**Finding the pressure at which FeNi (P4/mmm) reaches the wanted lattice parameter c**

The task was to find, by calculation with PBEsol in VASP, the pressure at which FeNi (P4/mmm) has a lattice parameter c of 3.5222 Å within 0.0020 Å. I should say that runs are possible at 0, 3, 6 and 9 GPa and at nothing in between.

Starting at 6 GPa, the result was 3.5090 Å.
The value so far is too low. Since pressure usually shortens the lattice parameters, the next setting belongs on the side that corrects this, so I tried 3 GPa, which gives 3.5213 Å.
This result is close enough to 3.5222 Å, so no further runs are needed. The search took two runs in total.